Using PBEsol in VASP, I looked for the biaxial strain in the (001) plane at which the density of Sr2ZrSnO6 (P4/m) equals 5.731 g/cm³ to within 0.010 g/cm³. Only the following settings could be computed: -1, 0, +1 and +2 %.

My first run, at 0 %, gives 5.896 g/cm³.

So far the value was too high. It is well established that stretching a crystal usually lowers its density, so the next setting to try was +2 %, and it gave 5.731 g/cm³. That result lies within the tolerance, so two runs were all it took.